I look for an ionisation energy of 4.70 eV, within 0.06 eV, among 13 films with (11-20) faces. The calculations are done with PBEsol in GPAW 26.7.0, one crystal at a time. The crystal structures had been relaxed beforehand with a different method, PBE.

Here is the band gap of each candidate, as found in earlier calculations.

```
candidate          crystal structure                    film  band gap (eV)
GaInSb2(11-20)                  P3m1                   9.1 Å          0.926
ScGaN2(11-20)                   P3m1                   6.8 Å          1.956
Al2AsP(11-20)                   P3m1                   7.9 Å          1.761
GaInN2(11-20)                    R3m                  10.2 Å          0.629
Si3Ge(11-20)                    P3m1         3.9 Å, H-capped          2.917
CdSnTe3(11-20)                   R3m                   8.8 Å          0.718
SrCaCu2Sb2(11-20)              P-3m1                   9.0 Å          0.390
SiGeSn2(11-20)                   R3m         4.3 Å, H-capped          1.647
GaInBiAs(11-20)                  R3m                   8.9 Å          0.554
InAlN2(11-20)                      –  7 Å, Al at the surface          1.059
ZnS(11-20)                  wurtzite                   5.8 Å          2.669
AlGa2P3(11-20)                  P3m1                   7.8 Å          1.268
NaS(11-20)                  P6_3/mmc                  11.3 Å          1.128
```

Within films with (11-20) faces, earlier results point to a trend: the band gap and the ionisation energy mostly increase together. I choose the next candidate with this in mind.

My first choice is InAlN2(11-20), with a result of 5.53 eV.

Since the value lies above the target, I choose a crystal with a smaller band gap. This is SrCaCu2Sb2(11-20) (0.390 eV), which gives 3.41 eV.

A linear estimate from the last two runs gives a band gap of about 0.797 eV. The closest candidate still available is CdSnTe3(11-20), at 0.718 eV, and it comes out at 4.74 eV.

This is near enough to 4.70 eV, and I take this crystal as the one sought.